The problem is to find which of 16 crystals that contain selenium has a minimum direct gap of 2.4 eV, within 0.1 eV. The minimum direct gap is calculated with LDA in GPAW 26.7.0, for one candidate at a time. The structures on which these results rest had been relaxed with PBE beforehand.

We have at our disposal the mean atomic mass of each candidate, listed in the table below.

| candidate | mean atomic mass (u) |
|---|---|
| Al2SeS (Pmn2_1) | 41 |
| Al4Te2SeS (Pm) | 59 |
| Pb6Te3Se2S (C2) | 151 |
| Zn3CdTeSe3 (Pmm2) | 84 |
| Cd4SeS3 (Amm2) | 78 |
| NaH6SeO6F (R3) | 15 |
| SnSe2 (I-42d) | 92 |
| Mg4Te3Se (P3m1) | 70 |
| SnPbTeSe (R3m) | 133 |
| Pb5Te4Se (C2/m) | 163 |
| Cd2SeS (P3m1) | 84 |
| ZnCdTeSe (Pm) | 96 |
| Ge4Te2SeS (C2/m) | 82 |
| BiSeCl (Pnma) | 108 |
| CdSe (wurtzite) | 96 |
| Mg8SeS7 (P3m1) | 31 |

For crystals that contain selenium, earlier results indicate that the minimum direct gap is mostly smaller where the mean atomic mass is higher. The choice of candidate is guided accordingly. The first calculation, for ZnCdTeSe, yields a minimum direct gap of 0.3 eV. As the result is too low, we proceed to NaH6SeO6F, whose mean atomic mass of 15 u is lower. The calculation gives 3.1 eV. A straight line through the last two results puts the target at a mean atomic mass of about 35 u. Of the remaining candidates, Mg8SeS7 comes nearest (31 u), and it gives 2.4 eV. The result matches the target of 2.4 eV within the tolerance, so this is the crystal we were looking for.